We want to find the biaxial strain in the (001) plane that brings the density of Nb (bcc) to 8.812 g/cm³, give or take 0.020 g/cm³, using PBEsol in the unnamed code. Runs can be done at -3, -1.5, 0, +1.5 and +3 %, but not at any setting in between or beyond.

The search begins at -1.5 %, with a result of 8.954 g/cm³. The current result is too high. Given that stretching a crystal usually lowers its density, the setting 0 % is the sensible next step, and it yields 8.824 g/cm³. That meets the target of 8.812 g/cm³. The search is complete after two runs.